### Which strain along [0001] under uniaxial stress gives Al3AsP2 (P3m1) the uniaxial stress we want?

The task is to find the strain along [0001] under uniaxial stress at which Al3AsP2 (P3m1) has a uniaxial stress of −1.83 GPa, within 0.20 GPa. I use GFN1-xTB in tblite for the calculations. Runs are available at -1.5, -0.75, +0.75 and +1.5 % and at no other setting.

Starting at +0.75 %, I obtain 0.86 GPa.

The value so far is too high. Since more stretching needs more tensile stress, I know which side to search on, and I try −1.5 % next. It gives −1.74 GPa.

This meets the target of −1.83 GPa within the tolerance, and the search stops.